At which share of Li replaced by Cs does the transverse speed of sound of LiF (rock salt) reach 1.52 km/s, within 0.09 km/s? Calculations with PET-OMAD-S in UPET 0.3.1 answer this. Only the values 0, 25, 75 and 100 % can be sampled in the calculations.

At 0 %, the first run gives 4.57 km/s. Run one used the outermost setting, and the value came out too high. The remaining settings are all on one side. The search moved to 75 %. This run gave 1.74 km/s. Not far enough yet. Continuing in the same direction, the run at 100 % gives 1.52 km/s. This value is close enough to the target. The search is complete after three runs.

Below is the full list of runs, in the order in which they were made.

```
share replaced (%),transverse speed of sound (km/s)
0,4.57
75,1.74
100,1.52
```